## Finding the strain along [0001] under uniaxial stress at which Nb7Co6 (R-3m) reaches a set transverse strain

I want the strain along [0001] under uniaxial stress at which Nb7Co6 (R-3m) has a transverse strain of 0.15 %, to within 0.03 %. The runs are PET-MAD-S 1.6 calculations in UPET 0.3.1. My calculations are restricted to -1, -0.5, +0.5 and +1 %, so the answer has to come from those runs.

Run 1, at +0.5 %, gives -0.12 %. The value so far is too low. Since a crystal that is stretched in one direction usually shrinks across it, I moved to -0.5 %, which gives 0.17 %. That is within the tolerance, so I stop here after two runs. Interpolated between the runs, the value would be exactly 0.15 % at roughly -0.431 %.